At which pressure does Al3Ga5As8 (Cm) have a volume per atom of 22.2 Å³? We accept a deviation of 0.1 Å³. The calculations use LDA in CP2K. The available settings are 0, 2, 4 and 8 GPa. No other values can be used.

At 2 GPa, the first run gives 21.7 Å³. The current value is too low. Because pressure lowers the volume per atom, the next setting is 0 GPa. This run gives 22.2 Å³. This is close enough to 22.2 Å³. We stop after two runs.